Task: find the biaxial strain in the (001) plane at which the volume per atom of MnCo2Si (Heusler) reaches 11.264 Å³, within 0.020 Å³. Each trial is a PET-OMat-S calculation in UPET. Runs can only be set up at the following settings: -2.4, -1.2, 0, +1.2 and +2.4 %.

The first run, at 0 %, gives 11.155 Å³. So far the result is too low, and it is known that stretching a crystal usually gives it more volume. The search therefore continues with +1.2 % and obtains 11.260 Å³. With this, the result is within the tolerance and we stop after two runs.